WC calculations in SIESTA are used to find the biaxial strain in the (10-10) plane at which GaN (wurtzite) has a minimum direct gap of 1.686 eV, to within 0.030 eV. The available settings are 0, +1, +2 and +3 %, and no runs can be made at other values.

First run at 0 %: 1.857 eV. First run at an extreme setting: the value is too high. All remaining settings lie on one side of it. Next is +2 %, with a result of 1.504 eV.

A straight line through the last two runs reaches the target at about +1.0 %. Nearest available setting: +1 %, giving 1.681 eV. This meets the target within the tolerance, and no further runs are needed.